Finding a crystal with a given volume per atom among crystals of space group Fd-3m

Which of 11 crystals of space group Fd-3m has a volume per atom of 49.3 Å³, within 1.0 Å³? We calculate the volume per atom one candidate at a time with PBE in the unnamed plane-wave code. Known values of mean atomic mass for all candidates:

| candidate | mean atomic mass (u) |
|---|---|
| Tl | 204 |
| KIr | 116 |
| RbCd | 99 |
| BeS | 21 |
| BaBi | 173 |
| GaMo | 83 |
| CuRu | 82 |
| Ca4PO | 35 |
| CsSe | 106 |
| WTe | 156 |
| Nb2B5 | 34 |

Among crystals of space group Fd-3m, a higher mean atomic mass has mostly gone with a larger volume per atom in earlier results, and the search uses this as a guide.

1. For Ca4PO, the first candidate, the result is 33.2 Å³.
2. Since the result falls short, the next pick has a higher mean atomic mass: CsSe at 106 u, yielding 38.1 Å³.
3. Below target, so we choose a higher mean atomic mass. WTe (156 u) gives 20.1 Å³.
4. With WTe, the value moved away from the target despite the rule of thumb. Since mean atomic mass does not settle it alone, the search continues. With the result too low, we turn to Tl, which has a higher mean atomic mass (204 u). Result: 49.7 Å³.

This crystal is the one sought, so the search ends after four runs.